Pressure required for a given density in Al2InF9 (P4/mmm)

The pressure giving a density of 3.54 g/cm³ ± 0.01 g/cm³ for Al2InF9 (P4/mmm) is sought. Runs are made with PBEsol in Quantum ESPRESSO. Only the settings 0, 1.5, 3 and 6 GPa are available for calculation.

A first run at 0 GPa gives 3.37 g/cm³. Because pressure raises the density, and the value obtained so far is too low, the search was moved to 3 GPa. This run gave 3.46 g/cm³. The last two runs, joined by a straight line, put the target near 5.7 GPa. At 6 GPa, the nearest available setting, 3.54 g/cm³ is obtained. This is within the tolerance, and the search ends.